### Which of the crystals of space group R-3 that contain oxygen has the density I am after

Question for this entry: which of the 9 crystals of space group R-3 that contain oxygen reaches a density of 8.51 g/cm³ (within 0.20 g/cm³)? Each candidate gets its own PBEsol calculation in the unnamed code. I list the known mean atomic mass of every candidate here:

```
candidate	mean atomic mass (u)
La2MnCoO6	49
Na2TaNbO6	42
HfCdO3	68
ScGa3O6	35
HfZnO3	58
CaZnC2O6	23
MgMnC2O6	20
SiPbB2O6	35
CdSnO3	56
```

For crystals of space group R-3 that contain oxygen, earlier results suggest that when the mean atomic mass is higher, the density is mostly higher as well. That guides my next pick.

I started with SiPbB2O6 and got 5.65 g/cm³. That falls short, so I went to a higher mean atomic mass with HfZnO3 (58 u): 8.47 g/cm³. That matches 8.51 g/cm³ within tolerance, so I have my crystal.